The question is which biaxial strain in the (010) plane brings the volume per atom of Ti5Nb2N7 (C2/m) to 10.15 Å³, within 0.02 Å³. Calculations with PBE in the unnamed code answer it. Runs are possible only at 0, +0.75, +1.5 and +2.25 %.

Starting at 0 % yields 9.94 Å³. The value so far is too low. It is known that stretching a crystal usually gives it more volume. This points to +0.75 %. The run there gave 10.04 Å³.

A straight line through the last two results points to roughly +1.58 %. The next run uses +1.5 %, the nearest setting. It yields 10.14 Å³. This is close enough to 10.15 Å³. The search is complete.